## Biaxial strain in the (001) plane as a control parameter for the volume per atom of SrYCo4C4 (F222)

For SrYCo4C4 (F222), the biaxial strain in the (001) plane is sought at which the volume per atom comes to 11.10 Å³, with a tolerance of 0.02 Å³. Each run is a PBEsol calculation in VASP. Calculations are available only at -3, -2, -1 and 0 %.

Beginning at 0 %, the calculation returns 11.22 Å³.

It is known that stretching a crystal usually gives it more volume. Given a result that is too high, the search continued with -1 %, which gave 11.11 Å³.

This satisfies the tolerance around the target 11.10 Å³, and the search concludes after two runs.